At what biaxial strain in the (010) plane does the band gap of WSnO5 (Pmn2_1) come to 1.16 eV within 0.01 eV? I determined this with r2SCAN calculations in GPAW 26.7.0. The available runs cover -4.5, -3, -1.5 and 0 % and nothing in between.

My first calculation is at −3 %. It gives 1.31 eV.

That is too high, and one run does not tell me which way to go, so I try −1.5 % next. It gives 1.25 eV.

The linear estimate from the last two points is +0.8 %. I take 0 % as the nearest available setting. It gives 1.16 eV.

This result meets the target within the tolerance, and three runs were enough.